**Finding the pressure that gives ScAlGaInO6 (Cm) a chosen minimum direct gap**

The question was at which pressure the minimum direct gap of ScAlGaInO6 (Cm) reached 3.136 eV, within 0.020 eV. We answered it with PBE calculations in Quantum ESPRESSO 7.5. The answer had to come from runs at 0, 2.5, 5 and 7.5 GPa. Those were the only settings allowed.

The first run was at 0 GPa. It gave 2.768 eV.

The first run sat at the edge of the available settings, and its value came out too low. That left one side to search. 2.5 GPa came next and gave 2.902 eV.

From the last two runs, a straight line gave about 6.9 GPa. We took 7.5 GPa, the closest available. It gave 3.128 eV.

That met the tolerance. The search was over after three runs.